This search determines the biaxial strain in the (0001) plane that brings the density of AlBN2 (P3m1) to 3.16 g/cm³, within 0.01 g/cm³. Calculations use PET-MAD-S 1.6 and are performed in UPET. Runs are available only at the following settings: 0, +1.5, +3 and +4.5 %.

At 0 %, the calculated value is 3.33 g/cm³. Because stretching a crystal usually lowers its density, and the value obtained so far is too high, the search moves to +3 %. This run gives 3.17 g/cm³. This is within the tolerance, and the search ends.